**Status of the search among crystals of space group P31m that contain nitrogen for a wanted effective hole mass**

The task is to find, among 11 crystals of space group P31m that contain nitrogen, a crystal whose effective hole mass is 0.30 mₑ to within 0.01 mₑ. Each candidate is calculated separately using VASP with PBE.

Before choosing, I collected the minimum direct gap of each candidate from earlier calculations, as shown in the following table.

```
candidate    minimum direct gap (eV)
B6Sb5N                          0.61
AlB5N6                          5.16
B6As5N                          1.57
Ga6AsN5                         0.82
AlGa5N6                         2.09
B6P5N                           1.26
Sc5AlN6                         0.75
Al6As3P2N                       0.70
Al2GaB3P3N3                     1.00
AlGa2In3N6                      0.48
Al2In3BN6                       0.78
```

Earlier results for crystals of space group P31m that contain nitrogen indicate that the effective hole mass tends to be larger when the minimum direct gap is larger, so I chose candidates with this in mind.

1. I started with B6P5N. Its effective hole mass comes out as 0.39 mₑ.
2. Since the result is too high, I moved to AlGa2In3N6, whose minimum direct gap is smaller at 0.48 eV. The result is 0.22 mₑ.
3. Drawing a straight line through the two latest results suggests a minimum direct gap of roughly 0.85 eV. The closest remaining crystal is Ga6AsN5, at 0.82 eV, which yields 0.30 mₑ.

With this result, I have found the crystal I was looking for, after three runs.